**Finding the pressure that gives GaAlP2 (R3m) its target minimum direct gap**

This memo tracks a search: for GaAlP2 (R3m), what pressure brings the minimum direct gap to 2.22 eV within 0.01 eV? Each run uses revPBE+D3(BJ) in CP2K 2026.2. Keep in mind that the calculations can only be done at 0, 1.5, 3 and 6 GPa.

The first run, at 0 GPa, gives 2.07 eV. Too low at the very first setting, which was already at the edge of the range. So the search can only continue on one side, and 3 GPa is the next stop. It returns 2.22 eV. The search ends here, since this is within the tolerance. Total: two runs.